### Choosing the pressure that gives AlGaIn2O6 (R3) a wanted minimum direct gap

At which pressure does the minimum direct gap of AlGaIn2O6 (R3) come to 2.653 eV, within 0.010 eV? This is answered with calculations in GPAW, using RPBE. The structures used here were not relaxed with the same method. Their relaxation had been done with PBEsol. The available settings are limited to 0, 2, 4, 6 and 8 GPa.

The search starts at 0 GPa. The result is 2.459 eV. The first run was made at a setting at one end of the range, and its value was too low, so only settings on one side remain. The next run therefore uses 4 GPa, which gives 2.614 eV. The direction was right, but the step was too short. We go further, to 6 GPa. This gives 2.687 eV. No available setting meets the target. The results for 4 GPa and 6 GPa lie on either side of 2.653 eV. Both miss the tolerance. The closest is 6 GPa, which gives 2.687 eV. Straight-line interpolation puts the target at about 5.1 GPa.